This search goes through 15 crystals of space group Pm that contain nitrogen one at a time, calculating the band gap with PBEsol in the unnamed plane-wave code, until one reaches 1.63 eV within 0.09 eV. For each candidate, the mean nearest-neighbour distance from earlier calculations is as follows:

| candidate | mean nearest-neighbour distance (Å) |
|---|---|
| AlGa2As2N | 2.16 |
| Ge3Sn3N8 | 1.89 |
| Ag2SeC2SN2 | 1.56 |
| Ta2WCN2 | 2.07 |
| VGeN2F2 | 1.91 |
| Ga2In2AsN3 | 2.09 |
| VPbN2F2 | 1.96 |
| Ti3Nb2Cr3N8 | 2.07 |
| Ga3AlN4 | 1.92 |
| Si3Ge2PbN8 | 1.79 |
| YScAl2In2N6 | 2.18 |
| HfSi4CN8 | 1.67 |
| HfSi2N4 | 1.78 |
| AlIn3N4 | 2.02 |
| Al2Ga4Sb2PN3 | 2.08 |

For crystals of space group Pm that contain nitrogen, earlier results show that a larger mean nearest-neighbour distance mostly goes with a smaller band gap. The choice of candidate follows this.

1. For VGeN2F2, the first candidate, the band gap is 0.00 eV.
2. Since the value falls short, we chose Ag2SeC2SN2, with a smaller mean nearest-neighbour distance of 1.56 Å, and obtained 1.90 eV.
3. A linear estimate from the last two points suggests a mean nearest-neighbour distance near 1.61 Å. The closest remaining candidate is HfSi4CN8, at 1.67 Å, giving 1.68 eV.

HfSi4CN8 meets the target with 1.68 eV, after three runs.